**Biaxial strain in the (0001) plane as a control on the minimum direct gap of NaS (P-62m)**

The task: find the biaxial strain in the (0001) plane at which NaS (P-62m) has a minimum direct gap of 2.986 eV, within 0.008 eV. We calculate with GLLB-SC in GPAW. PBE supplies the relaxed structures on which these calculations rest. We treat the settings as a discrete list: 0, +0.8, +1.6 and +2.4 %. A run at any value outside this list is not possible.

A first calculation at +1.6 % gives 3.004 eV.

That is too high, and one run does not show which way to go, so we try +2.4 %. It gives 3.042 eV.

The value drifts the wrong way, so we switch to the other side with +0.8 % and obtain 2.965 eV.

Settings +0.8 % and +1.6 % are neighbours, and their results bracket 2.986 eV. Neither result is close enough. We report +1.6 % as the closest, at 3.004 eV, and a linear interpolation puts the target near +1.23 %.